At what strain along [111] under uniaxial stress does the volume per atom of SrTiO3 (cubic perovskite) reach 11.267 Å³, within 0.010 Å³? We answer this with LDA calculations in VASP. We can carry out calculations at -4.5, -3, -1.5 and 0 %, and at no other settings.

The run at −1.5 % comes out at 11.432 Å³.

So far the result is too high, and stretching a crystal usually gives it more volume. That points to −3 %, which gives 11.349 Å³.

From the last two runs, a linear estimate gives roughly −4.5 %. The run at −4.5 %, the closest available, yields 11.267 Å³.

That is within the tolerance of the target, so the search stops here.